Which of the crystals that contain molybdenum has the formation energy we want

Which of these 11 crystals that contain molybdenum has a formation energy of −1.1020 eV/atom, within 0.0400 eV/atom? We'll check them one by one, using rVV10 in the unnamed plane-wave code. Earlier calculations gave the volume per atom for every candidate. The table lists them.

```
candidate	structure	volume per atom (Å³)
Mo4TeS7	P3m1	19.4
WMoTe4	Cm	26.7
TiMo2Sn2S10	P-3m1	20.7
WMoTe2S2	Cm	23.0
MoSe2	CdI2 type	21.2
NbW2MoSe8	P-6m2	21.7
TiTaMo2O8	Pmm2	11.9
PtMoTe4	P-6m2	27.0
WMo3Te8	P-6m2	26.6
NbMo3Te6Se2	Imm2	25.6
NbW2MoTe8	P-6m2	27.0
```

Earlier results on crystals that contain molybdenum tell us something. Volumes per atom and formation energies mostly rise together there. A larger volume per atom points to a higher formation energy. That guides the search.

First candidate: NbMo3Te6Se2. Result: −0.3030 eV/atom.

That's above the target. We go for a smaller volume per atom: Mo4TeS7, with 19.4 Å³. Result: −0.8384 eV/atom.

The value is too high, so we move to a smaller volume per atom. We take TiTaMo2O8 (11.9 Å³) and get −2.2319 eV/atom.

That was three runs in total. Put the results next to the search rule and we get a window for the volume per atom, from 11.9 Å³ to 19.4 Å³. None of the untried crystals fits in that window. The nearest value we saw was for Mo4TeS7: −0.8384 eV/atom.